## Tuning the minimum optical phonon frequency of AlGaSbAs (R3m) by biaxial strain in the (10-10) plane

This section determines the biaxial strain in the (10-10) plane at which the minimum optical phonon frequency of AlGaSbAs (R3m) reaches 46.7 cm⁻¹, within 0.4 cm⁻¹. The answer is obtained from PBEsol calculations in GPAW. The available runs are restricted to the settings -2, -1, 0, +1 and +2 %.

The first run, at −1 %, gives 50.0 cm⁻¹. As the value is too high and its dependence on the setting is not yet known, the next run is placed at −2 %. It gives 46.5 cm⁻¹. The value is within the tolerance of the target, so the search stops here, after two runs in total.